Determination of the pressure that gives Rb2S (antifluorite) a specified minimum optical phonon frequency

The objective is a minimum optical phonon frequency of 95.10 cm⁻¹ for Rb2S (antifluorite), to within 0.90 cm⁻¹, by adjusting the pressure. Each run is a PBEsol calculation in VASP 6.6.1. Calculations are available only at the following settings: 0, 1, 2 and 3 GPa.

The starting point is 1 GPa. The result there is 88.19 cm⁻¹.

The result lies below the target. To establish the direction, a second run is carried out at 3 GPa, which yields 98.07 cm⁻¹.

A linear estimate from the last two runs places the target near 2.4 GPa. The run is therefore made at 2 GPa, the closest available setting, and gives 93.39 cm⁻¹.

No setting is found. The target of 95.10 cm⁻¹ falls between the results of 2 GPa and 3 GPa, which are adjacent settings, and neither is within the tolerance. The result for 2 GPa, 93.39 cm⁻¹, is the closer of the two. Linear interpolation gives about 2.4 GPa as the setting that would meet the target.